## Solution: picking one of the crystals of space group P3m1 with a set elastic constant C11

Question: which of the 10 crystals of space group P3m1 reaches an elastic constant C11 of 123.7 GPa, within 3.0 GPa? It is answered by calculating one candidate at a time with rVV10 in the unnamed plane-wave code.

Known mean nearest-neighbour distances of the candidates, from earlier calculations, are listed below.

| candidate | mean nearest-neighbour distance (Å) |
|---|---|
| SrAlSiH | 2.123 |
| Sc3GeSbSe7 | 2.739 |
| Pb3I5Br | 3.236 |
| MoSnSeS3 | 2.560 |
| Zr2TeSe2S | 2.731 |
| HfSnSe2S2 | 2.649 |
| W4Te3Se3S2 | 2.601 |
| Bi5AsTe3Se3 | 3.038 |
| In4TeSeS2 | 2.689 |
| Bi5PTe3Se3 | 3.020 |

To choose the next candidate, use the trend seen earlier for crystals of space group P3m1: those with a larger mean nearest-neighbour distance mostly have a lower elastic constant C11. The search begins with SrAlSiH, which gives 139.2 GPa. The result lies above the target, so MoSnSeS3, whose mean nearest-neighbour distance is larger at 2.560 Å, is tried. It gives 125.7 GPa. Here the crystal meets the target of 123.7 GPa, and no further candidates need checking.